### A search of crystals of four elements for a given Debye temperature

This experiment searches 10 crystals of four elements for a Debye temperature of 156.85 K, allowing 10.00 K either way. Each candidate is calculated separately with SevenNet-0, using SevenNet 0.13.0.

For each candidate, the table lists the volume per atom obtained in earlier calculations.

| candidate | structure | volume per atom (Å³) |
|---|---|---|
| HfZnCu2S4 | I-42m | 20.212 |
| Hf2TiSnO8 | P2 | 11.954 |
| Al6Co2NiRu3 | P-3m1 | 12.696 |
| La2NbCrGe6 | P-3m1 | 20.155 |
| MgZnCd3Te5 | R3m | 34.585 |
| In2NiAuPd2 | P3m1 | 16.752 |
| Zr3Ti2NbN6 | C2/m | 11.326 |
| Al2Ga3InSb6 | P3m1 | 31.197 |
| ZrTi2NiSi4 | Pm | 15.758 |
| HfTa2Nb4N7 | C2/m | 11.115 |

Among crystals of four elements, a larger volume per atom has mostly gone together with a lower Debye temperature in earlier results. The search uses this as a guide.

The first run is for HfZnCu2S4 and gives 232.03 K. The result lies above the target, which points to a larger volume per atom. The next candidate is Al2Ga3InSb6, with 31.197 Å³, and it gives 186.04 K. The value is too high. We move to a larger volume per atom and take MgZnCd3Te5 (34.585 Å³), which gives 151.59 K. This crystal is the one that was looked for, so the search ends here.